**Finding the share of Ge replaced by C at which SiGe (zinc blende) has a given shear modulus**

We want the shear modulus of SiGe (zinc blende) to be 182.98 GPa, within 6.00 GPa. The question is which share of Ge replaced by C gives this. Calculations with PBE in GPAW answer it. A calculation is possible at 0, 25, 75 and 100 %, but at no other setting.

The first setting is 0 %. The value there is 55.29 GPa. Since the first run sits at the end of the range and gives a value that is too low, only one direction is open. We try 75 %. This gives 106.58 GPa. This is closer, but the target is not yet reached. We go further, to 100 %. There we get 184.99 GPa. That is within the tolerance, and no further run is needed. Between the runs, interpolation puts the exact value of 182.98 GPa at about 99.4 %.